We are looking for a minimum optical phonon frequency of 66.8 cm⁻¹, within 2.0 cm⁻¹, among 9 crystals of space group Cc that contain sulfur. The minimum optical phonon frequency is calculated for one crystal at a time, with PET-OMAD-S in UPET 0.3.1.

The table below lists the mean nearest-neighbour distance of each candidate, known from earlier calculations.

| candidate | mean nearest-neighbour distance (Å) |
|---|---|
| Ga2S3 | 2.2491 |
| GaCuSeS | 2.3001 |
| Al2S3 | 2.2264 |
| MgAg2SnTe3S | 2.5802 |
| Ag2HgSnTe3S | 2.5988 |
| GaInS3 | 2.2909 |
| AgHgPS3 | 2.2477 |
| SiS2 | 2.1370 |
| In2S3 | 2.4586 |

Among crystals of space group Cc that contain sulfur, a larger mean nearest-neighbour distance has mostly gone with a lower minimum optical phonon frequency in earlier results, which tells us where to look.

As a first try we take Al2S3. The calculated minimum optical phonon frequency is 77.8 cm⁻¹. That's above the target. Next is GaCuSeS, whose mean nearest-neighbour distance is larger at 2.3001 Å, and it gives 66.4 cm⁻¹. So GaCuSeS is our answer, with 66.4 cm⁻¹. We reached it in two runs.